For 8 crystals with the spinel structure, the aim was to find one with a lattice parameter a of 10.9080 Å, within 0.0500 Å. The lattice parameter a was obtained one candidate at a time, with SCAN in VASP. For each candidate, the mean atomic mass, which was known beforehand, is given in the following table.

```
candidate  mean atomic mass (u)
Y2CdS4                    59.78
MgCo2S4                   38.63
ZrSi2N4                   29.06
Ga2CdS4                   54.30
CaCo2S4                   40.88
Sc2CdS4                   47.22
In2CdS4                   67.18
Al2CdSe4                  68.89
```

For crystals with the spinel structure, a higher mean atomic mass has been found in earlier results to go mostly with a larger lattice parameter a. The choice was guided by this. First, MgCo2S4 was calculated, with a result of 9.7450 Å. Too low, so the search moved to a higher mean atomic mass, choosing Ga2CdS4 at 54.30 u. It gave 10.3965 Å. By a linear estimate through the last two results, the target lies at a mean atomic mass of about 66.60 u. Among the remaining candidates, In2CdS4 is closest, at 67.18 u, and gave 10.9007 Å. The target of 10.9080 Å is met within the tolerance, so this crystal is the one that was sought.